Task: among 12 crystals that contain selenium, find one with a mean nearest-neighbour distance of 2.45 Å (tolerance 0.02 Å). Method: PBEsol, in CP2K, one candidate per run.

Known in advance, the mean atomic mass of every candidate:

<table>
<tr><th>candidate</th><th>structure</th><th>mean atomic mass (u)</th></tr>
<tr><td>Mn2SeS</td><td>P3m1</td><td>55.2</td></tr>
<tr><td>HfMoSe4</td><td>Cmmm</td><td>98.4</td></tr>
<tr><td>Hg5Te3Se2</td><td>R3m</td><td>154.4</td></tr>
<tr><td>ZnSe</td><td>wurtzite</td><td>72.2</td></tr>
<tr><td>GeSnSe2</td><td>P4/mmm</td><td>87.3</td></tr>
<tr><td>ScCoTeSe</td><td>P3m1</td><td>77.6</td></tr>
<tr><td>Hg5Te2Se2S</td><td>R3m</td><td>144.8</td></tr>
<tr><td>LiBiSe3</td><td>R-3c</td><td>90.6</td></tr>
<tr><td>TlAuSe2</td><td>I-4m2</td><td>139.8</td></tr>
<tr><td>MgZn4SeS4</td><td>R3m</td><td>49.3</td></tr>
<tr><td>Ge2Sn4Te3Se3</td><td>P2/m</td><td>103.3</td></tr>
<tr><td>Ge2SnSe3</td><td>Cm</td><td>83.5</td></tr>
</table>

Trend for crystals that contain selenium from earlier results: higher mean atomic mass, mostly larger mean nearest-neighbour distance. The candidates are chosen accordingly.

1. Run 1, Hg5Te3Se2: 2.74 Å.
2. Too high, so a crystal with a lower mean atomic mass is next: Ge2Sn4Te3Se3, with mean atomic mass 103.3 u. It gives 2.98 Å.
3. The result for Ge2Sn4Te3Se3 moved away from the target, against the rule of thumb. So mean atomic mass is not all that counts. The search continues. Since the last result is too high, the next candidate has a lower mean atomic mass: MgZn4SeS4, at 49.3 u, giving 2.36 Å.
4. A straight line through the last two results puts the target at a mean atomic mass of about 57.1 u. Nearest among those left: Mn2SeS (55.2 u), which gives 2.44 Å.

This crystal is the one sought, and the search ends.